# Exercise: screening crystals of space group I4/mmm by density

Calculations with PBE in the unnamed code, one candidate at a time, are used to find which of 15 crystals of space group I4/mmm has a density of 18.2 g/cm³, within 0.6 g/cm³.

We already know the mean atomic mass of all candidates:

```
candidate	mean atomic mass (u)
TiTl2H4	65.8
In2Ge	100.8
Sc4BP3	35.4
Au	197.0
AlSe4	68.6
W2N	127.2
Al2Ru	51.7
Zr2Ti3C5	38.6
CaBe2	19.4
BaMg2B2	41.5
Be2Al	15.0
Y2Mo2C	76.3
GaP	50.3
Sr2MgTe3	97.1
YSe3	81.5
```

Earlier calculations on crystals of space group I4/mmm show that the density mostly increases with the mean atomic mass. This rule, which we apply only to crystals of space group I4/mmm, guides the choice.

A calculation for In2Ge comes first and yields 6.8 g/cm³.

Since the value is too low, we look for a higher mean atomic mass. Au, at 197.0 u, gives 18.2 g/cm³.

With 18.2 g/cm³, Au is close enough to 18.2 g/cm³. The search took two runs.